Calculations with PBE in Quantum ESPRESSO 7.5 are used to find at which pressure the minimum direct gap of Sr2ZrTiO6 (Amm2) comes to 3.04 eV, within 0.01 eV. Structures were taken from an earlier relaxation with PBEsol. The available settings are 0, 2, 4 and 6 GPa. No other settings can be run.

At 0 GPa, the first run gives 3.14 eV. The first run used a setting at one end of the range. Its result was too high. Only settings on one side remain, so the next run uses 4 GPa. It gives 2.95 eV. A linear estimate from the last two runs puts the target near 2.1 GPa. We run at 2 GPa, the closest setting, and get 3.04 eV. The result meets the target of 3.04 eV within the tolerance. The search ends after three runs.